The task is to find the pressure at which Ba2AuSbS4 (Pmmm) has a lattice parameter b of 5.430 Å, within 0.002 Å. The calculations use r2SCAN+D3(BJ) in VASP 6.6.1. Runs are possible only at 0, 0.5, 1 and 1.5 GPa.

At 0.5 GPa, the first calculation gives 5.439 Å. This is above the target. To learn which way to go, a second run is made at 1 GPa. It gives 5.453 Å. The linear estimate from the last two runs is about 0.18 GPa. The next run uses the nearest available setting, 0 GPa, and gives 5.429 Å. The run at 0 GPa gives 5.429 Å, which meets the target. The search took three runs.